This entry records a search for the pressure at which NaAuC2N2 (R-3) attains a lattice parameter c of 25.170 Å to within 0.020 Å, using r2SCAN in VASP. For this question the available runs cover 0, 2.5, 5, 7.5 and 10 GPa only.

At 0 GPa, the starting point, the calculation yields 25.565 Å.

Given that pressure usually shortens the lattice parameters, a result that is too high calls for a move toward 2.5 GPa. The run there gives 25.517 Å.

The direction is right but the distance too short. At 7.5 GPa, further along, the value comes out at 25.325 Å.

A linear estimate from the last two results puts the target near 11.5 GPa, so the next run is at 10 GPa, the closest setting available, and gives 25.178 Å.

With this the result falls inside the tolerance, so no further runs are needed.